# Finding the biaxial strain in the (001) plane that gives OsO2 (rutile) the wanted c-axis product of resistivity and mean free path

I am searching for the biaxial strain in the (001) plane that brings the c-axis product of resistivity and mean free path of OsO2 (rutile) to 19.609 ×10⁻¹⁶ Ω m², within 0.040 ×10⁻¹⁶ Ω m². Each run is an r2SCAN calculation in the unnamed plane-wave code. Runs are possible at 0, +1, +2 and +3 % and at no other setting.

At 0 % the result is 19.698 ×10⁻¹⁶ Ω m².

My starting point was already at the end of the range, and the result there was too high. That leaves only one direction to go, so the next run was +1 %, which gave 19.497 ×10⁻¹⁶ Ω m². No setting hits the target. 0 % and +1 % are neighbours, and 19.609 ×10⁻¹⁶ Ω m² lies between their results, but neither is within tolerance. The closest is 0 % with 19.698 ×10⁻¹⁶ Ω m². A straight line between the two reaches 19.609 ×10⁻¹⁶ Ω m² at about +0.4 %.